Which strain along [001] under uniaxial stress gives TiMoSi2 (P2_1/m) a volume per atom of 14.12 Å³, within 0.01 Å³? To find out, we calculate the volume per atom with PBEsol in VASP at several settings. The choice is restricted to -3.6, -2.4, -1.2 and 0 %, since these are the only settings at which a run can be made.

At 0 %, the starting point, the result is 14.19 Å³. So far the value is too high. Physics gives a clear hint here: stretching a crystal usually gives it more volume. Following that hint, we move to -1.2 % and obtain 14.12 Å³. This meets the tolerance, and no further runs are needed.